# Selecting one of the crystals that contain silver by its density of states near the Fermi level

The search covers 11 crystals that contain silver. Target: a density of states near the Fermi level of 0.482 states/eV per atom, within 0.040 states/eV per atom. Each run is one PBE calculation in Quantum ESPRESSO 7.5 for one candidate.

The table lists the volume per atom for each candidate. These values come from earlier calculations.

```
candidate          volume per atom (Å³)
Co2AgRu (P3m1)                     13.5
AlAg (C2/m)                        17.0
AgSbSe2 (P4/mmm)                   24.0
In4NiAg (I422)                     21.0
Nb2AgRu3 (R-3m)                    16.2
Zr4CoAg (I422)                     19.8
InAgSe2 (R-3m)                     23.0
Cs2AgPdF6 (Fm-3m)                  18.2
AgW4 (Fmmm)                        16.4
In2Ag (P-3m1)                      23.4
AlNiAgRu (F-43m)                   14.1
```

Earlier results for crystals that contain silver show that a larger volume per atom mostly goes with a lower density of states near the Fermi level. This guides the choice.

First candidate: Zr4CoAg. Result: 1.302 states/eV per atom. Since the result is too high, we choose a crystal with a larger volume per atom. This is AgSbSe2, at 24.0 Å³. Its result is 0.290 states/eV per atom. The result is below the target. Next: a crystal with a smaller volume per atom, namely InAgSe2 (23.0 Å³). Result: 0.311 states/eV per atom. Since the result is too low, we choose a crystal with a smaller volume per atom. This is In4NiAg, at 21.0 Å³. Its result is 0.481 states/eV per atom. That matches the target. The search stops here.